The biaxial strain in the (110) plane at which the in-plane stress of TaNbC2 (P4/mmm) reaches 12.0 GPa, within 1.0 GPa, is determined from calculations with PBEsol in GPAW. The settings accessible to the calculations are restricted to -1.5, -0.75, +0.75 and +1.5 %.

A first run at −0.75 % gives −6.7 GPa. Because more stretching needs more tensile stress, and the current value is too low, the search was moved to +1.5 %. There, 11.4 GPa was obtained. The target value, 12.0 GPa, is thus reached within the tolerance, and the search was stopped.